**Finding the pressure that gives NbSiC2 (P6_3mc) a wanted mean nearest-neighbour distance**

Question: what pressure gives NbSiC2 (P6_3mc) a mean nearest-neighbour distance of 1.945 Å, within 0.003 Å? Runs at several settings with optB88-vdW in SIESTA answer it. Only the following settings can be run: 0, 5, 10 and 20 GPa.

We start at 0 GPa and obtain 1.979 Å. Current value: too high. Because pressure usually brings the atoms closer together, the search moves toward 10 GPa. Result: 1.946 Å. The result falls within the tolerance. No further runs are needed.